For Si7C (P-4m2), we search for the strain along [110] under uniaxial stress that brings the mean nearest-neighbour distance to 2.2095 Å, allowing a deviation of 0.0010 Å. All runs use PBEsol in VASP 6.6.1. Only the following settings are available for runs: -3, -1.5, 0, +1.5 and +3 %.

We begin at 0 % and obtain 2.2113 Å. The value so far is too high. Since stretching a crystal usually moves its atoms apart, the next setting should be -1.5 %. The run at -1.5 % gives 2.2063 Å. We are left with two neighbouring settings, -1.5 % and 0 %, whose results bracket the target of 2.2095 Å without either falling within the tolerance. The closer result belongs to 0 %: 2.2113 Å. A straight line through both results meets the target at about -0.5 %.